## Finding the biaxial strain in the (0001) plane that gives GaN (wurtzite) a chosen mean nearest-neighbour distance

The task: find the biaxial strain in the (0001) plane at which the mean nearest-neighbour distance of GaN (wurtzite) comes to 1.9745 Å, within 0.0008 Å. The runs use r2SCAN in GPAW 26.7.0. Only a limited set of settings is available. It consists of -1.5, -0.75, 0, +0.75 and +1.5 %.

At 0 %, the first run gives 1.9638 Å. Our value is too low. Because stretching a crystal usually moves its atoms apart, the search moves toward +0.75 %. That run gives 1.9727 Å. Right direction, too short a step. We go on to +1.5 % and get 1.9747 Å. Close enough. The target of 1.9745 Å is reached, and the search ends after three runs. Interpolating between the runs, the value would be exactly 1.9745 Å near +1.425 %.

For reference, every run is listed below in sequence.

```
strain (%)	mean nearest-neighbour distance (Å)
0	1.9638
0.75	1.9727
1.5	1.9747
```